Problem: at which strain along [0001] under uniaxial stress does the transverse strain of GaIn7Sb7As (R3m) reach 0.45 %, within 0.06 %? Calculations with PET-OMat-S in UPET answer this. Admissible settings: -2.4, -1.2, +1.2 and +2.4 %. No intermediate values can be computed.

A first calculation at +1.2 % returns -0.25 %.

With the value too low, the next setting is chosen on the side indicated by physics: a crystal that is stretched in one direction usually shrinks across it. This gives -1.2 %, with the result 0.31 %.

Since the last step fell short, -2.4 % is tried next. The result is 0.63 %.

The search ends without a match. The neighbouring settings -2.4 % and -1.2 % give results on either side of 0.45 %, and both lie outside the tolerance. The nearer of the two is -1.2 % (0.31 %). Linear interpolation places the target at about -1.7 %.